## Crystals that contain sulfur screened for maximum zone-centre phonon frequency without LO shift

We calculate the maximum zone-centre phonon frequency without LO shift of 11 crystals that contain sulfur one after the other with HSE06+D3(BJ) in the unnamed code, until a value lies within 50.00 cm⁻¹ of 336.81 cm⁻¹.

The table below lists the mean nearest-neighbour distance of every candidate, taken from earlier calculations.

| candidate | mean nearest-neighbour distance (Å) |
|---|---|
| GaS (C2/m) | 2.32 |
| H3C4S (P2_1/c) | 1.19 |
| GaInSeS2 (Cmc2_1) | 2.34 |
| ZrTiS6 (Pm) | 2.28 |
| ZrHf3S8 (P-3m1) | 2.53 |
| SiGeS4 (I4_1/a) | 2.15 |
| C4S3F4 (P-1) | 1.47 |
| ZrS3 (P2_1/m) | 2.32 |
| SnS2 (R-3m) | 2.55 |
| GaInS3 (Cmc2_1) | 2.32 |
| SnS2 (P6_3/mmc) | 2.58 |

Within crystals that contain sulfur, earlier results link a larger mean nearest-neighbour distance to a lower maximum zone-centre phonon frequency without LO shift in most cases. Candidates are chosen with this in mind.

The first candidate is ZrS3, with a maximum zone-centre phonon frequency without LO shift of 555.06 cm⁻¹. Since the value is above the target, the next candidate has a larger mean nearest-neighbour distance: GaInSeS2 at 2.34 Å, giving 400.53 cm⁻¹. The result exceeds the target. Moving to a larger mean nearest-neighbour distance, we take ZrHf3S8 (2.53 Å), which gives 345.35 cm⁻¹. This value matches the target of 336.81 cm⁻¹ within the tolerance, so the search ends with this crystal.